### The band gap of BeO (wurtzite) as a function of biaxial strain in the (0001) plane

The question for BeO (wurtzite) is at which biaxial strain in the (0001) plane its band gap reaches 9.40 eV, within 0.02 eV. We answer it with HSE06@PBE calculations in GPAW. The geometries entering these calculations come from an earlier relaxation with PBEsol. Runs exist for -1, -0.5, 0, +0.5 and +1 % and for no other settings, so the question has to be answered on this grid.

A first calculation at 0 % yields 9.51 eV. Too high, then. To learn which way to go, a second run is made at -0.5 %, and it gives 9.62 eV. A linear estimate based on the last two runs places the target at roughly +0.50 %. At +0.5 %, the closest setting we can use, the result is 9.39 eV. This agrees with the target within the tolerance, which concludes the search.